The lattice parameter a of Ba2TaBiO6 (R-3) was to be brought to 5.925 Å, within 0.009 Å, by choice of the pressure. The runs used PBEsol in the unnamed plane-wave code. The set of settings was fixed in advance at 0, 5, 10, 15 and 20 GPa, so runs could be made at these values only.

The search began at 0 GPa, which gave 6.072 Å.

The value so far was too high. Since pressure usually shortens the lattice parameters, the next run used 5 GPa, which gave 6.015 Å.

From the last two runs, a linear estimate pointed to about 12.9 GPa. At 15 GPa, the nearest setting available, the result was 5.928 Å.

This was within the tolerance, and the search ended after three runs.